## Finding the biaxial strain in its plane that gives ZrHf3Te4Se4 (single layer) a set film height

At which biaxial strain in its plane does the film height of ZrHf3Te4Se4 (single layer) come to 3.315 Å, within 0.010 Å? We find out with PBE in GPAW. We can run the calculation only at -3, -1.5, 0, +1.5 and +3 %.

The first run, at -1.5 %, gives 3.415 Å. This is above the target. We do not yet know the direction, so a second run at +1.5 % follows. It yields 3.310 Å. The result is within the tolerance, so no further run is needed. An interpolation gives about +1.36 % for exactly 3.315 Å.